For Pb2AsI (Amm2), the pressure is sought at which the lattice parameter b equals 4.4356 Å, within 0.0030 Å. Calculations with rev-vdW-DF2, carried out in VASP, provide the answer. It should be understood that results can be obtained solely at 0, 1, 2 and 3 GPa.

Starting at 0 GPa, one obtains 4.4846 Å. The value obtained so far is too high. Since pressure usually shortens the lattice parameters, the next run is made at 1 GPa, which gives 4.4581 Å.

A linear estimate from the last two results places the target near 1.8 GPa. The run is therefore made at 2 GPa, the closest setting available, and yields 4.4358 Å. This value lies within the tolerance, so no further runs are needed.